Screening crystals of two elements for a specified minimum direct gap

Among 8 crystals of two elements, a minimum direct gap of 6.8 eV, within 0.2 eV, is sought. Each candidate is calculated in turn with PBE0 in PySCF 2.15.1. Structures were relaxed beforehand with LDA. The candidates and their known mean atomic mass are as follows.

```
candidate,mean atomic mass (u)
SiGe3 (P6_3mc),61
CaS (rock salt),36
InAs (wurtzite),95
HfC (zinc blende),95
CaSe (rock salt),60
CaTe (rock salt),84
CaO (rock salt),28
SiSn (Pmma),73
```

The choice is guided by earlier results for crystals of two elements: a higher mean atomic mass usually comes with a smaller minimum direct gap.

For HfC, the first candidate, the minimum direct gap is 1.6 eV.

The value falls short of the target, so the next candidate has a lower mean atomic mass. CaS, at 36 u, gives 5.5 eV.

The value lies below the target, so CaO is chosen for its lower mean atomic mass, 28 u. It yields 6.8 eV.

That is close enough to the target, and this crystal is the one looked for.